For NbP (I4_1md), we want to find the strain along [001] under uniaxial stress at which the mean nearest-neighbour distance comes to 2.5626 Å, within 0.0004 Å. We answer this with calculations using optB88-vdW in CP2K 2026.2. The settings available to us are limited to -1.5, 0, +1.5 and +3 %, so the search has to stay within these values.

Our first calculation is at 0 %, and the result is 2.5577 Å. Let us use what we know from physics. The current value is too low, and stretching a crystal usually moves its atoms apart. That points us toward +3 %, and the calculation gives 2.5626 Å. That result lies within the tolerance, and we can stop here. The search took two runs.